Target: volume per atom of TiSnPb2O6 (I4/m) equal to 12.496 Å³ (tolerance 0.010 Å³). Varied: biaxial strain in the (110) plane. Method: LDA, VASP 6.6.1. The data set contains runs at -0.5, 0, +0.5 and +1 % and at no other settings.

The first run, at 0 %, gives 12.424 Å³. +1 % is chosen next. The value so far is too low, and stretching a crystal usually gives it more volume. The run with +1 % gives 12.575 Å³. The last two runs, joined by a straight line, give an estimate of +0.48 %. At +0.5 %, the nearest setting available, the result is 12.499 Å³. This value meets the target within the tolerance, and the search is finished after three runs.